The aim is the strain along [001] under uniaxial stress at which AlFeCo2 (Heusler) has a maximum zone-centre phonon frequency without LO shift of 378.77 cm⁻¹, within 0.80 cm⁻¹. Runs with r2SCAN in the unnamed plane-wave code are used to find it. The available settings are limited to -3.6, -2.4, -1.2 and 0 %.

The search starts at 0 %, which gives 362.46 cm⁻¹. An end-of-range setting was used first. Its value was too low, and only one direction was left open. The next run, at −1.2 %, gave 367.28 cm⁻¹. By a straight line through the two latest values, the target lies at about −4.1 %. At −3.6 %, the nearest setting, the result is 378.86 cm⁻¹. The value is close enough to the target, so no further run is needed. The search took three runs.